Calculations with LDA, carried out in VASP, are used to find the biaxial strain in the (0001) plane at which Si9Ge (R3m) has a volume per atom of 19.16 Å³, to within 0.09 Å³. At settings other than -3, -1.5, 0, +1.5 and +3 %, no runs could be done.

The search begins at +3 %, where the result is 20.98 Å³. The current result is too high, and stretching a crystal usually gives it more volume. This fixes the side on which the next setting is chosen. At +1.5 % the calculation gives 20.49 Å³. A straight line through the last two runs reaches the target at about -2.6 %. The nearest available setting is -3 %, which gives 19.11 Å³. The result therefore agrees with the target of 19.16 Å³ within the tolerance, and no further run is needed.